Which of 10 films that contain oxygen has an ionisation energy of 5.9 eV, within 0.1 eV? To find out, the ionisation energy is calculated for one candidate at a time with PBE0@PBE in GPAW. The structures used here were not relaxed with the same method but had been relaxed beforehand with PBEsol.

The band gap of every candidate is already known from earlier calculations, as the following table shows.

```
candidate       crystal structure                    film  band gap (eV)
SiGeO4(100)                Pmn2_1                   8.3 Å           3.74
MgZnO2(10-10)                R-3m                   4.3 Å           3.29
Al2O3(11-20)                 R-3c                   4.8 Å           5.48
CO2(0001)                  P3_121                   7.7 Å           8.43
AlInO3(100)                  C2/m                   6.3 Å           4.93
RbSO2F(001)                P2_1/m                  13.6 Å           6.46
ZrGeSO3(001)                    –  10 Å, S at the surface           3.04
MgWO4(110)               I4_1/amd                   4.8 Å           5.96
LaNbO4(001)                I4_1/a                   8.6 Å           6.70
LaTaSi2O8(100)              I-4m2                  10.3 Å           5.70
```

Among films that contain oxygen, a larger band gap has mostly gone together with a higher ionisation energy in earlier results, and the search uses this to decide which candidate to try. The first candidate is MgWO4(110), and its ionisation energy comes out as 9.0 eV. Since the value lies above the target, we turn to a crystal with a smaller band gap, namely MgZnO2(10-10) with 3.29 eV, and obtain 5.9 eV. This is within the tolerance around the target of 5.9 eV, so the crystal sought has been found.